The 12 candidates are crystals that contain strontium, and the aim is a maximum zone-centre phonon frequency without LO shift of 1089.11 cm⁻¹ within 40.00 cm⁻¹. Calculations use PBEsol in VASP, one candidate per run. The candidates and their mean nearest-neighbour distance, taken from earlier calculations:

```json
[
  {"candidate": "SrSiAs2", "structure": "I-42d", "mean nearest-neighbour distance (Å)": 2.542},
  {"candidate": "Sr2ZrHfO6", "structure": "Fm-3m", "mean nearest-neighbour distance (Å)": 2.222},
  {"candidate": "SrAgSF", "structure": "P4/nmm", "mean nearest-neighbour distance (Å)": 2.554},
  {"candidate": "Sr2ZrSnO6", "structure": "Fm-3m", "mean nearest-neighbour distance (Å)": 2.212},
  {"candidate": "Sr3PCl3", "structure": "Pm-3m", "mean nearest-neighbour distance (Å)": 2.979},
  {"candidate": "SrCd4", "structure": "I4/mmm", "mean nearest-neighbour distance (Å)": 2.954},
  {"candidate": "SrTi2SnO6", "structure": "Fm-3m", "mean nearest-neighbour distance (Å)": 2.111},
  {"candidate": "Sr2SiCN4", "structure": "C2/m", "mean nearest-neighbour distance (Å)": 1.700},
  {"candidate": "SrTe", "structure": "rock salt", "mean nearest-neighbour distance (Å)": 3.307},
  {"candidate": "Sr2ZrPbO6", "structure": "P4/mmm", "mean nearest-neighbour distance (Å)": 2.246},
  {"candidate": "LiSrH3", "structure": "cubic perovskite", "mean nearest-neighbour distance (Å)": 2.033},
  {"candidate": "NaSrAs", "structure": "P-62m", "mean nearest-neighbour distance (Å)": 3.058}
]
```

Previous results for crystals that contain strontium indicate that a larger mean nearest-neighbour distance mostly comes with a lower maximum zone-centre phonon frequency without LO shift. Candidates were chosen with this in mind.

First candidate: NaSrAs. Result: 217.34 cm⁻¹.

To bring the result up, Sr2ZrPbO6 is calculated next, with a smaller mean nearest-neighbour distance of 2.246 Å. It gives 748.78 cm⁻¹.

From a straight line through the two latest results, a mean nearest-neighbour distance of about 1.726 Å is expected to meet the target. Sr2SiCN4, with 1.700 Å, is nearest among the remaining ones. Result: 2009.50 cm⁻¹.

Linear estimate: a mean nearest-neighbour distance of about 2.099 Å. Nearest remaining candidate: SrTi2SnO6, at 2.111 Å. Result: 823.41 cm⁻¹.

A straight line through the last two points meets the target at a mean nearest-neighbour distance of about 2.019 Å. LiSrH3 is taken as nearest, at 2.033 Å, and gives 1091.58 cm⁻¹.

With this, a crystal matching the target of 1089.11 cm⁻¹ is identified. The search ends here.